# Identification of a crystal of prescribed transverse speed of sound among crystals of space group P2_1

The question is which of 10 crystals of space group P2_1 has a transverse speed of sound of 2.46 km/s, within 0.10 km/s. Candidates were calculated one after another with PET-OMat-S using UPET.

The following table gives the mean nearest-neighbour distance of the candidates, taken from earlier calculations.

<table>
<tr><th>candidate</th><th>mean nearest-neighbour distance (Å)</th></tr>
<tr><td>Fe2SbAsS2</td><td>2.2829</td></tr>
<tr><td>PdMoGe2</td><td>2.5616</td></tr>
<tr><td>LiAgSe</td><td>2.6706</td></tr>
<tr><td>ZnTl2Cl4</td><td>2.5561</td></tr>
<tr><td>Co2SbAsSe2</td><td>2.4238</td></tr>
<tr><td>FePdSiGe</td><td>2.3706</td></tr>
<tr><td>HfMoO4</td><td>2.0830</td></tr>
<tr><td>CoRuSi2</td><td>2.3310</td></tr>
<tr><td>Ir2SiGe</td><td>2.4992</td></tr>
<tr><td>Pd4Si3Ge</td><td>2.4611</td></tr>
</table>

Among crystals of space group P2_1, a larger mean nearest-neighbour distance has been found in earlier results to go mostly with a lower transverse speed of sound, and the choice of candidates was guided accordingly. First, HfMoO4 was calculated, yielding a transverse speed of sound of 3.45 km/s. This result is too high, so a candidate with a larger mean nearest-neighbour distance was taken next: Fe2SbAsS2, with a mean nearest-neighbour distance of 2.2829 Å. It gave 3.80 km/s. Against the rule of thumb, Fe2SbAsS2 led away from the target. The mean nearest-neighbour distance is thus not the sole factor, and further candidates were considered. As the value exceeded the target, ZnTl2Cl4, whose mean nearest-neighbour distance is larger at 2.5561 Å, was calculated next and gave 0.89 km/s. A straight line through the last two results indicates a mean nearest-neighbour distance near 2.4087 Å. Among those left, Co2SbAsSe2 (2.4238 Å) is nearest and gave 3.09 km/s. The two most recent results, joined by a straight line, point to a mean nearest-neighbour distance of roughly 2.4617 Å. Pd4Si3Ge, with 2.4611 Å, is the nearest remaining candidate, and its calculation gave 2.44 km/s. Since the result corresponds to the target of 2.46 km/s, this crystal was taken as the one sought.